### Hf2SnS6 (single layer) with the share of S replaced by O varied to match a required mean nearest-neighbour distance

Using PBEsol in VASP 6.6.1, we searched for the share of S replaced by O at which the mean nearest-neighbour distance of Hf2SnS6 (single layer) equalled 2.077 Å within 0.020 Å. Runs could be carried out only at 0, 16.7, 50, 83.3 and 100 %, so the search was restricted to these settings.

The first run, at 0 %, gave 2.508 Å. With the first run at the end of the available range and its result too high, every remaining candidate lay on one side. We took 50 % next and obtained 2.196 Å. According to a straight line through the two latest points, the target lay near 69 %. A run at 83.3 %, as close to this as possible, gave 2.126 Å. The direction was right, though the step was too small. A run at 100 %, further along, gave 2.079 Å. With the result inside the tolerance around the target of 2.077 Å, the search finished after four runs.